Screening crystals of space group P2_13 for a target minimum direct gap

Among 12 crystals of space group P2_13, which one has a minimum direct gap of 2.34 eV, to within 0.20 eV? Candidates are calculated one after the other with PBEsol in GPAW 26.7.0.

Earlier calculations provide the mean nearest-neighbour distance for every candidate, as summarised in the following table.

```
candidate  mean nearest-neighbour distance (Å)
RuSi                                      2.39
IrSbSe                                    2.56
OsSi                                      2.38
RhPSe                                     2.33
GeO2                                      1.75
CO2                                       1.25
SiO2                                      1.62
SnO2                                      1.93
IrSbTe                                    2.64
CoAsS                                     2.27
OsGe                                      2.44
IrSbS                                     2.46
```

The selection of candidates is guided by earlier results for crystals of space group P2_13, in which a larger mean nearest-neighbour distance mostly goes with a smaller minimum direct gap. The first candidate is CoAsS, whose minimum direct gap comes out as 1.14 eV. Since the result falls short of the target, the next candidate should have a smaller mean nearest-neighbour distance. SnO2, at 1.93 Å, is selected and yields 2.21 eV. This is the crystal that was sought, and the search concludes here.